**Finding the biaxial strain in the (001) plane that gives NiCu (I4_1/amd) the wanted volume per atom**

We want to find the biaxial strain in the (001) plane that brings the volume per atom of NiCu (I4_1/amd) to 11.41 Å³, within 0.01 Å³. The volume per atom is calculated with PBE, using Quantum ESPRESSO 7.5. Only the settings 0, +0.75, +1.5 and +2.25 % can be used for the calculations.

The first run, at 0 %, gives 11.30 Å³.

With the result too low, the choice of the next setting follows from the fact that stretching a crystal usually gives it more volume. Running +1.5 % gives 11.41 Å³. The value falls within the tolerance of the target, which completes the search in two runs.